The target is an electron affinity of 1.986 eV, within 0.080 eV. There are 11 films with (11-20) faces to choose from. Each is calculated in turn with PBE+D4 in VASP 6.6.1. The structures used here were relaxed with PBEsol before these calculations were made. We start from known values of the band gap. Earlier calculations give them for all candidates, as listed below.

| candidate | crystal structure | film | band gap (eV) |
|---|---|---|---|
| ZnS(11-20) | wurtzite | 3.8 Å | 3.19 |
| Cd2SeS(11-20) | R3m | 6.3 Å | 1.66 |
| CaAl2Si2(11-20) | P-3m1 | 4.1 Å | 0.72 |
| MgCdSeS(11-20) | R3m | 6.2 Å | 2.25 |
| KNaI2(11-20) | R-3m | 7.1 Å | 3.21 |
| KCaCO3F(11-20) | – | 8 Å, O at the surface | 3.92 |
| In2AsP(11-20) | R3m | 4.2 Å | 1.64 |
| K3Ca3Se2C3O7F3(11-20) | – | 8 Å, Se at the surface | 2.80 |
| MgCdTe2(11-20) | P3m1 | 4.6 Å | 2.63 |
| LiInAsCl(11-20) | R3m | 6.3 Å | 1.08 |
| K2ZnCdBi2(11-20) | P-6m2 | 9.6 Å | 0.63 |

We choose candidates using a trend in earlier results for films with (11-20) faces. In these, the electron affinity is mostly smaller when the band gap is larger. The first candidate is Cd2SeS(11-20). Its electron affinity comes out at 4.044 eV. Too high. A crystal with a larger band gap is next. KCaCO3F(11-20) has 3.92 eV and gives 1.826 eV. Too low. A crystal with a smaller band gap is next. KNaI2(11-20) has 3.21 eV and gives 2.040 eV. This matches the target of 1.986 eV. The search stops with this crystal.